Searching crystals of space group I4/mmm that contain gold for a target elastic constant C12

The target is an elastic constant C12 of 74 GPa, within 3 GPa. There are 10 crystals of space group I4/mmm that contain gold to choose from. Candidates are calculated one by one, using PET-OMat-S in UPET 0.3.1. For each candidate, the formation energy has already been calculated. The values are collected below.

```
candidate	formation energy (eV/atom)
Li3AuCl4	-1.4423
Au5Pd3	-0.1014
Ag3AuCl4	-0.4120
Au3Sn	-0.0617
Ag5Au4	-0.0640
Na3AuCl4	-1.4523
YAl8Au4	-0.3681
InCuAu2	-0.0889
InAu4Sn2Sb	-0.1251
NiAuSn	-0.1307
```

The choice is guided by earlier results. In crystals of space group I4/mmm that contain gold, the formation energy and the elastic constant C12 mostly rise together. A higher formation energy points to a higher elastic constant C12. The first candidate is Au3Sn. Its elastic constant C12 comes out at 86 GPa. The value is too high. The next crystal, YAl8Au4, has a lower formation energy: -0.3681 eV/atom. It gives 76 GPa. That is close enough to 74 GPa. So this crystal is the answer. It took two runs.